Selecting from crystals that contain sodium by band gap

Among 12 crystals that contain sodium, which has a band gap of 1.99 eV, within 0.10 eV? We calculate the band gap for one candidate after another with PBEsol+D3 in SIESTA.

Known values of the mean atomic mass for the candidates are as follows.

| candidate | structure | mean atomic mass (u) |
|---|---|---|
| NaAgCO3 | P6_3/mmc | 31.8 |
| NaO | P-62m | 19.5 |
| CsNa2As | Heusler | 63.5 |
| Na2CO3 | P6_3/mmc | 17.7 |
| NaHS | P2_1/m | 18.7 |
| CsKNa2Se2 | P-4m2 | 62.7 |
| Na2HgO2 | I4/mmm | 55.7 |
| NaAg3C2O6 | P-3m1 | 38.9 |
| CsNa2P | Heusler | 52.5 |
| K3NaH4 | Pm-3m | 18.0 |
| NaAsF6 | Fm-3m | 26.5 |
| Rb4KNaAu2O2 | P4/mmm | 83.0 |

The choice is guided by a trend seen in earlier results for crystals that contain sodium: a higher mean atomic mass mostly comes with a smaller band gap.

For NaO, the first candidate, the calculation gives 1.81 eV.

This is too low, so a crystal with a lower mean atomic mass is tried next: K3NaH4, whose mean atomic mass is 18.0 u. It gives 2.01 eV.

The result meets the target of 1.99 eV, so this is the crystal that was looked for.